We sought the biaxial strain in the (0001) plane at which the minimum direct gap of GaAlN2 (R3m) reached 2.299 eV to within 0.020 eV, using PBE calculations in FLEUR MaX-R8.1. The available runs covered 0, +1, +2 and +3 % and no other settings.

Starting at 0 %, we obtained 2.530 eV.

Because the first run, at an extreme setting, already gave a value that was too high, the search could only move in one direction. +2 % came next and gave 2.313 eV. That result lay close enough to the target of 2.299 eV, so no further runs were made.